At which biaxial strain in the (001) plane does the volume per atom of TaCd3 (Cu3Au type) reach 19.427 Å³, within 0.020 Å³? We answer this with r2SCAN calculations in VASP 6.6.1. Only a fixed set of settings can be used. These are -1, -0.5, 0, +0.5 and +1 %.

The first run, at 0 %, gives 19.377 Å³. With the value too low, and knowing that stretching a crystal usually gives it more volume, we choose +0.5 %. This run gives 19.465 Å³. So none of the available settings works. The results for the neighbours 0 % and +0.5 % enclose 19.427 Å³, yet both lie outside the tolerance. The nearer one is +0.5 %, with 19.465 Å³. A straight line through both results reaches 19.427 Å³ near +0.28 %.